Control of lattice parameter c in Si3SnO8 (Pmmm) by share of Si replaced by Ge

At what share of Si replaced by Ge does the lattice parameter c of Si3SnO8 (Pmmm) reach 6.3372 Å, within 0.0100 Å? Calculations with rigid-ion Morse in LAMMPS 22 Jul 2025 are used to answer this. The available settings are limited to 0, 33.3, 66.7 and 100 %.

At 66.7 %, the first run yields 6.3578 Å. This lies above the target, and the direction is not yet known. The second run, at 0 %, gives 6.2911 Å. Drawing a straight line through the last two results gives about 46 % for the target. We use 33.3 %, the nearest available setting, and obtain 6.3057 Å. Between the adjacent settings 33.3 % and 66.7 % the result crosses 6.3372 Å, but neither run is within the tolerance. Of the two, 66.7 % comes closest with 6.3578 Å. Interpolating linearly, the target would be reached near 53 %.